### Finding the biaxial strain in the (0001) plane that sets the volume per atom of TaNbN2 (P-6m2)

Here the biaxial strain in the (0001) plane is varied until the volume per atom of TaNbN2 (P-6m2) lies within 0.010 Å³ of 10.575 Å³. Every run uses PBE and the program VASP. Only the settings -1.5, -1, -0.5 and 0 % can be computed. Intermediate values are not available.

A first calculation at 0 % yields 10.738 Å³.

As the current value is too high and stretching a crystal usually gives it more volume, the search moves to -1 %. This gives 10.581 Å³. We are within the tolerance, so the search is complete.